# Finding the pressure that gives Sr2TaBiO6 (P4/mmm) the wanted mean nearest-neighbour distance

We want to find the pressure at which Sr2TaBiO6 (P4/mmm) has a mean nearest-neighbour distance of 2.240 Å, give or take 0.002 Å. To find it, we run SevenNet-l3i5 in SevenNet 0.13.0. Runs exist for 0, 3, 6 and 12 GPa. Those are the only settings we can pick from.

At 0 GPa, the first calculation comes out at 2.247 Å. The value so far is too high. We know that pressure usually brings the atoms closer together, so the next setting should lie on the side that corrects this. That points to 6 GPa, which gives 2.224 Å. A linear estimate from the last two points puts the target near 1.8 GPa. So we go to 3 GPa, the closest available setting, and get 2.235 Å. The search stops with no setting found. The two neighbours 0 GPa and 3 GPa bracket the target, 2.240 Å, but both results are outside the tolerance. We report 3 GPa as the closest, at 2.235 Å, and note that a straight line between the two results reaches the target at about 1.7 GPa.

To keep track, the table below lists every run so far in the order it was carried out.

```json
[
  {"pressure (GPa)": 0, "mean nearest-neighbour distance (Å)": 2.247},
  {"pressure (GPa)": 6, "mean nearest-neighbour distance (Å)": 2.224},
  {"pressure (GPa)": 3, "mean nearest-neighbour distance (Å)": 2.235}
]
```